## Tuning the Poisson's ratio of MoTe2 (P6_3/mmc) by share of Mo replaced by W

The question is at which share of Mo replaced by W the Poisson's ratio of MoTe2 (P6_3/mmc) reaches 0.2134, within 0.0008. Calculations with rVV10 in the unnamed plane-wave code answer it. Runs are available only at the following settings: 0, 25, 50, 75 and 100 %.

The first run, at 50 %, gives 0.2216. The target is lower. With one run only, the way to go is unclear. The next run is at 75 %. It gives 0.2176. The trend is right but incomplete. The run at 100 %, further along, gives 0.2136. This value counts as a match for the target of 0.2134. The search ends here.